### RuO2 (rutile): volume per atom controlled by biaxial strain in the (110) plane

At what biaxial strain in the (110) plane does RuO2 (rutile) have a volume per atom of 11.016 Å³, within 0.030 Å³? Calculations with SevenNet-l3i5 in SevenNet answer this. Runs exist for -1.5, 0, +1.5 and +3 % only.

The search begins at 0 %, with a result of 10.802 Å³. Given that stretching a crystal usually gives it more volume, and that the present result is too low, the search continues with +3 %. The value there is 11.229 Å³. On a straight line through the previous two results the target falls at about +1.5 %. Running at +1.5 %, the nearest setting, gives 11.014 Å³. Here the result is close enough to 11.016 Å³ to fall within the tolerance, which ends the search.

In the table that follows, each run is given in the order it was carried out.

\begin{tabular}{lr}
\hline
strain (\%) & volume per atom (Å³) \\
\hline
0 & 10.802 \\
3 & 11.229 \\
1.5 & 11.014 \\
\hline
\end{tabular}